Goal: a Debye temperature of 202 K, within 20 K. Candidates: 11 crystals of three elements. Method: PBEsol in VASP 6.6.1, one candidate per run.

The table lists the volume per atom for each candidate. These values come from earlier calculations.

| candidate | structure | volume per atom (Å³) |
|---|---|---|
| Ga3AlAs4 | P-4m2 | 22.8 |
| Al2SbP | R3m | 24.6 |
| Mg3ZnSe4 | C2/m | 19.8 |
| NaSrSb | P-62m | 31.1 |
| TiAlAg | I4mm | 15.9 |
| Sc3In2N5 | C2/m | 11.8 |
| Ti3InC | Pm-3m | 14.8 |
| NbW2Si6 | C222 | 13.6 |
| MgHg2Te3 | I-4m2 | 34.2 |
| Sc2TiB6 | R-3m | 9.3 |
| Zr3CN2 | I4/mmm | 12.1 |

Among crystals of three elements, earlier results link volume per atom and Debye temperature: those with a larger volume per atom mostly have a lower Debye temperature. This helps us pick.

The search begins with Ti3InC, which gives 546 K. The result is above the target. Next: a crystal with a larger volume per atom, namely Al2SbP (24.6 Å³). Result: 362 K. A straight line through the last two results puts the target at a volume per atom of about 33.1 Å³. Of the remaining candidates, MgHg2Te3 comes nearest (34.2 Å³). It gives 145 K. From a straight line through the two most recent points, a volume per atom of about 31.7 Å³ is expected to meet the target. Among those left, NaSrSb (31.1 Å³) is nearest, and its result is 246 K. Result: no match. By the search rule and the data so far, the volume per atom should lie between 31.1 Å³ and 34.2 Å³. The remaining candidates all fall outside this range. Closest result: NaSrSb, with 246 K.